## Searching crystals that contain selenium for a chosen band gap

The task is to find, among 11 crystals that contain selenium, one with a band gap of 0.82 eV, give or take 0.05 eV. Each candidate is calculated in turn with PBE in CP2K. These calculations start from structures relaxed with r2SCAN.

Before any calculation, the mean atomic mass of every candidate is at hand:

```
candidate     structure  mean atomic mass (u)
ZrTiSe4           P-4m2                 75.83
KHf2BiSe6        P4/mmm                107.89
Sn4Te2SeS            Pm                105.13
ZnSe           wurtzite                 72.18
Cd6TeSe2S3           Cm                 88.02
GaInTeSe           Ima2                 97.78
Mg3Zn2Cd3Se8         Pm                 73.29
HgSe           wurtzite                139.78
ZnCd5Se4S2           R3                 83.95
Mg2Cd4Se3S3        P3m1                 69.28
Zr3HfSe8           Amm2                 90.33
```

Earlier results for crystals that contain selenium show a pattern. Those with a higher mean atomic mass mostly have a smaller band gap. That helps steer the search.

The first calculation is for KHf2BiSe6. It yields 0.00 eV.

The result falls short. We turn to a crystal with a lower mean atomic mass: Mg3Zn2Cd3Se8, at 73.29 u. Its result is 1.20 eV.

The last two results define a straight line. It reaches the target at a mean atomic mass of roughly 84.25 u. ZnCd5Se4S2, at 83.95 u, is the nearest candidate left, and it gives 0.83 eV.

That makes this crystal the answer. It took three runs to find it.